Which biaxial strain in the (001) plane brings the volume per atom of CuAgC4N6 (Amm2) to 13.692 Å³, give or take 0.020 Å³? The answer comes from r2SCAN calculations in VASP 6.6.1. At present, the runs are limited to -1, 0, +1 and +2 %.

First, at 0 %: 13.808 Å³. The value so far is too high. Since stretching a crystal usually gives it more volume, the next run uses −1 %, which gives 13.687 Å³. Since this lies within the tolerance of the target, no further runs are needed. By interpolation, the setting for exactly 13.692 Å³ is about −0.96 %.